Here the task was to find, among 8 crystals of space group Pnma, a crystal with an effective electron mass of 0.18 mₑ (tolerance 0.01 mₑ). We worked through them one by one with r2SCAN+D3(BJ) calculations in VASP 6.6.1.

From earlier calculations we already had the band gap of each candidate, listed below.

| candidate | band gap (eV) |
|---|---|
| AsSI | 1.56 |
| SbSI | 1.90 |
| In2Se3 | 1.25 |
| BiSI | 2.13 |
| As2Te3 | 0.33 |
| SbSCl | 1.86 |
| BiSeI | 1.85 |
| HgS | 1.74 |

Earlier work on crystals of space group Pnma had shown that a larger band gap mostly meant a larger effective electron mass, so we chose accordingly.

Our first calculation was for HgS and gave an effective electron mass of 0.35 mₑ. Since the result was above the target, we moved to a smaller band gap and took In2Se3 (1.25 eV), which gave 0.17 mₑ. That matched the target of 0.18 mₑ, and the search ended after two runs.